## Screening films with (010) faces for a target ionisation energy

The aim is to find, among 10 films with (010) faces, a crystal whose ionisation energy is 6.809 eV to within 0.070 eV. Candidates are calculated one after another using PBE0@PBE in GPAW. All calculations start from geometries previously relaxed with PBEsol. Previous calculations give the following band gaps for the candidates.

<table>
<tr><th>candidate</th><th>crystal structure</th><th>film</th><th>band gap (eV)</th></tr>
<tr><td>GaIn2As2P(010)</td><td>Cm</td><td>6.2 Å</td><td>1.7</td></tr>
<tr><td>MgGeN2(010)</td><td>Pna2_1</td><td>16.6 Å</td><td>4.3</td></tr>
<tr><td>Al2GaIn3As3P3(010)</td><td>Cm</td><td>18.4 Å</td><td>2.3</td></tr>
<tr><td>Mg2ZnHg2Te5(010)</td><td>Cm</td><td>4.5 Å</td><td>3.4</td></tr>
<tr><td>GaAlAs2(010)</td><td>Pmc2_1</td><td>6.9 Å</td><td>2.7</td></tr>
<tr><td>Si2Ge(010)</td><td>C2/m</td><td>7.8 Å, H-capped</td><td>2.5</td></tr>
<tr><td>BiSbTe2S(010)</td><td>Pm</td><td>14.7 Å</td><td>1.5</td></tr>
<tr><td>Al4AsP3(010)</td><td>Cm</td><td>9.8 Å</td><td>2.2</td></tr>
<tr><td>MgZnO2(010)</td><td>Cm</td><td>4.9 Å</td><td>4.6</td></tr>
<tr><td>Ta2O5(010)</td><td>Cmmm</td><td>6.5 Å</td><td>4.5</td></tr>
</table>

The selection is guided by a trend seen in earlier results for films with (010) faces: those with a larger band gap tend to have a higher ionisation energy.

Si2Ge(010) is calculated first. Its ionisation energy is 5.383 eV. The result is too low, so a crystal with a larger band gap is taken next: MgZnO2(010), with a band gap of 4.6 eV. It gives 7.473 eV. The value lies above the target. Moving to a smaller band gap, the next choice is Mg2ZnHg2Te5(010) (band gap: 3.4 eV), with the result 6.255 eV. Since the value falls short of the target, the next candidate has a larger band gap. This is MgGeN2(010) (4.3 eV), which yields 6.785 eV. This is the crystal that was sought, and the search ends here.